For MgO (wurtzite), the strain along [1-100] under uniaxial stress is varied until the band gap reaches 3.184 eV within 0.005 eV. Each run is a PBE+D3(BJ) calculation in CP2K. Results are available for -2.4, -1.6, -0.8 and 0 %, and nowhere in between.

A first calculation at 0 % yields 3.151 eV. A first run at the edge of the range gave a value that was too low. Because settings remain on one side only, -1.6 % is tried next. It gives 3.225 eV. A linear estimate from the previous two runs gives about -0.71 %. Next comes -0.8 %, the nearest available setting, with 3.183 eV. That result is close enough to 3.184 eV, and the search stops after three runs.